Tuning the biaxial strain in the (001) plane to reach a chosen band gap for Ta3NbO10 (Pmm2)

The exercise asked at which biaxial strain in the (001) plane the band gap of Ta3NbO10 (Pmm2) reached 1.703 eV, within 0.005 eV. Calculations with PBE in VASP 6.6.1 were used to answer it. Calculations were limited to the settings 0, +0.5, +1 and +1.5 %.

We began at +0.5 % and obtained 1.764 eV. The value was too high. Since one run could not tell us the direction, we tried +1 % next and obtained 1.733 eV. From the last two runs, a linear estimate put the target at about +1.48 %. The nearest setting we could use was +1.5 %. It gave 1.701 eV. At +1.5 %, the value of 1.701 eV met the target, and three runs had been needed in all.